For ZnGeN2 (Pna2_1), we search for the biaxial strain in the (001) plane that gives a mean nearest-neighbour distance of 1.938 Å within 0.002 Å. The calculations use PBE+D3 in CP2K 2026.2. The available settings are -2, -1, 0, +1 and +2 %, and no others.

The search begins at 0 %, where the result is 1.919 Å. The value so far is too low. Since stretching a crystal usually moves its atoms apart, the next run moves to +1 %, which gives 1.930 Å. A straight line through the last two runs reaches the target at about +1.7 %. The nearest available setting is +2 %, and it gives 1.937 Å. The value falls within the tolerance, and the search concludes here.